# Screening crystals of four elements for a target minimum direct gap

The aim is to find, among 13 crystals of four elements, a crystal whose minimum direct gap is 2.0 eV, to within 0.1 eV. Candidates are calculated one after the other using PBEsol in VASP 6.6.1. Earlier calculations already give the formation energy for every candidate, as listed here.

| candidate | structure | formation energy (eV/atom) |
|---|---|---|
| Mg2Al3InO8 | R-3m | −2.767 |
| CsTiTlF6 | P3m1 | −3.021 |
| BaGeP2O8 | C2/m | −2.460 |
| ZnAl4CdO8 | F-43m | −2.622 |
| SrHfGa2O6 | Imm2 | −2.581 |
| KNaTa2O6 | Amm2 | −2.736 |
| CsRbMg2F6 | P4/mmm | −3.261 |
| RbSn2P3O12 | R-3 | −2.190 |
| KBi4IO6 | P6/mmm | −1.165 |
| LiInCd2Se4 | I-42m | −0.701 |
| Zr2SnPbO6 | P4/mmm | −2.470 |
| Al2GaBAs4 | Cm | −0.150 |
| ScAl3B4N8 | Pm | −1.090 |

For crystals of four elements, earlier results point to a simple pattern: the formation energy and the minimum direct gap tend to move in opposite directions. A higher formation energy mostly means a smaller minimum direct gap, and the choice follows from that. The search starts with CsTiTlF6, which gives 4.2 eV. That is too high, so the next candidate has a higher formation energy: RbSn2P3O12, with −2.190 eV/atom. It gives 3.6 eV. Too high. Moving to a higher formation energy, the next choice is KBi4IO6 (−1.165 eV/atom), which yields 2.0 eV. KBi4IO6 comes in at 2.0 eV, which meets the target.